# A search among crystals of space group Pa-3 for a given minimum direct gap

We searched among 12 crystals of space group Pa-3 for one with a minimum direct gap of 3.5 eV, within 0.2 eV, calculating the minimum direct gap with PBEsol in VASP 6.6.1 for one candidate at a time. For each candidate, the volume per atom obtained in earlier calculations is given in the table below.

| candidate | volume per atom (Å³) |
|---|---|
| MgSe2 | 22.08 |
| CdS2 | 20.73 |
| ZnN2O6 | 11.69 |
| GeN2 | 8.56 |
| MgN2O6 | 11.99 |
| AlHO2 | 6.76 |
| SiN2 | 7.31 |
| AlP | 18.64 |
| ZnSe2 | 20.28 |
| InHO2 | 9.44 |
| PdP2 | 15.39 |
| HfV2O7 | 17.43 |

The choice of candidates was guided by earlier results for crystals of space group Pa-3, in which a larger volume per atom mostly goes together with a smaller minimum direct gap.

The first candidate, SiN2, gives a minimum direct gap of 5.7 eV. This is above the target, so we turned to a crystal with a larger volume per atom, namely PdP2 (15.39 Å³), which gives 0.8 eV. A straight line through the last two results puts the target at a volume per atom of about 10.94 Å³. Of those left, ZnN2O6 comes nearest (11.69 Å³), and it gives 3.4 eV. Its value matches the target of 3.5 eV within the tolerance, so this is the crystal that was sought.